### Volume per atom of Nb2AsP (Imm2) as a function of biaxial strain in the (100) plane

The aim of this series of runs is to find the biaxial strain in the (100) plane at which the volume per atom of Nb2AsP (Imm2) reaches 16.41 Å³, within 0.04 Å³. Each run is a MACE-MPA-0 calculation in MACE. The settings available for runs are -1, 0, +1 and +2 %, and each run uses exactly one of them.

At 0 %, the starting point, the calculation yields 16.50 Å³.

The value so far was too high, and since stretching a crystal usually gives it more volume, the search moved to −1 %, which gave 16.30 Å³.

Although the target of 16.41 Å³ lies between the results of −1 % and 0 %, which are neighbours among the available settings, neither result is within the tolerance, so no setting was found. Of the two, 0 % is closer, at 16.50 Å³, and a straight line through both results reaches the target near −0.5 %.